The question here is at which pressure the density of VPt (Pmma) reaches 14.556 g/cm³, within 0.030 g/cm³. I answered it with MEAM calculations in LAMMPS. I should say that runs are possible at 0, 2.5, 5 and 10 GPa and at nothing in between.

The first run, at 2.5 GPa, gave 14.691 g/cm³. Up to now the value is too high. It is known that pressure raises the density. Following that, the search moves on to 0 GPa, where the result is 14.549 g/cm³. That meets the target within the tolerance, so there was no need to go further. In all, the search used two runs.